The question is at which biaxial strain in the (110) plane the volume per atom of Li2AuAsTe4 (P-42m) reaches 30.662 Å³, within 0.020 Å³. I answered it with SevenNet-0 calculations in SevenNet. The settings available are -2.4, -1.6, -0.8 and 0 %. No other values can be run.

Starting at 0 %, the run gives 30.923 Å³.

The value so far is too high. Since stretching a crystal usually gives it more volume, the next setting to try is -1.6 %, and that gives 30.664 Å³.

The result is within the tolerance around the target, which ends the search after two runs.